The question was which of 9 crystals that contain molybdenum had a formation energy of −2.216 eV/atom, within 0.020 eV/atom. We calculated the formation energy one candidate at a time, with PBE+D3(BJ) in VASP.

Here is the mean nearest-neighbour distance for each candidate, as known from earlier calculations.

```
candidate,structure,mean nearest-neighbour distance (Å)
Nb2WMoS8,Cm,2.416
PtMo3S8,P-6m2,2.410
V2MoSiO10,P-4,1.679
WMo3Se8,Pm,2.540
ZrMoPI,Pmm2,2.640
TiMoSe2S2,Pm,2.448
TiWMo2Se8,Pm,2.538
VMoTeS3,Pmn2_1,2.413
MoSeS,P3m1,2.454
```

We relied on a trend from earlier results for crystals that contain molybdenum: a larger mean nearest-neighbour distance mostly came with a higher formation energy.

1. First up was Nb2WMoS8. Its formation energy was −1.069 eV/atom.
2. The value was too high. Next came V2MoSiO10, a crystal with a smaller mean nearest-neighbour distance (1.679 Å), and it gave −2.218 eV/atom.

So this was the crystal we had been looking for.